Using the unnamed code with r2SCAN, we calculate the volume per atom of 11 crystals of two elements one by one until one comes to 14.849 Å³, within 0.200 Å³. The table below lists the mean atomic mass of each candidate, which is already known:

| candidate | structure | mean atomic mass (u) |
|---|---|---|
| Zr3C2 | R-3m | 59.5 |
| Ta3Pd | Pm-3n | 162.3 |
| NbZn2 | cubic Laves | 74.6 |
| AuPd3 | I4/mmm | 129.1 |
| Li3Ga2 | R-3m | 32.1 |
| Ta5Nb | R-3m | 166.3 |
| MnFe7 | Fm-3m | 55.7 |
| LuB2 | P6/mmm | 65.5 |
| NiSi | CsCl type | 43.4 |
| FePt2 | I4/mmm | 148.7 |
| TaSi | CsCl type | 104.5 |

In earlier results for crystals of two elements, the mean atomic mass and the volume per atom mostly rose together, with a higher mean atomic mass matching a larger volume per atom. This informs which candidate comes next.

The first candidate is NiSi, and its volume per atom comes out as 10.966 Å³. The value is short of the target, so we pick AuPd3, whose mean atomic mass is higher at 129.1 u. The calculation gives 15.546 Å³. From the last two results, a linear estimate points to a mean atomic mass of roughly 116.1 u. Among those left, TaSi is closest with 104.5 u. It returns 15.395 Å³. Since the value is above the target, we turn to LuB2, with a lower mean atomic mass of 65.5 u. It returns 11.111 Å³. The result falls short of the target. We move to a higher mean atomic mass and take NbZn2 (74.6 u), which yields 14.722 Å³. The result is close enough to 14.849 Å³, and this crystal completes the search.